### Search over share of Ag replaced by Au for the target lattice parameter a of Ag (fcc)

For Ag (fcc), we vary the share of Ag replaced by Au and calculate the lattice parameter a with r2SCAN+rVV10 in the unnamed plane-wave code until it meets 4.089 Å, within 0.001 Å. The search is limited to the settings 0, 25, 50, 75 and 100 %.

At 0 %, the first calculation yields 4.075 Å. The first run uses a setting at the end of the available range and gives a value that is too low. Only settings on one side remain, so the next run uses 50 %, which gives 4.082 Å.

The last step moved in the right direction but not far enough, so the next run goes further, to 75 %. It gives 4.089 Å. This value falls within the tolerance, and the search concludes.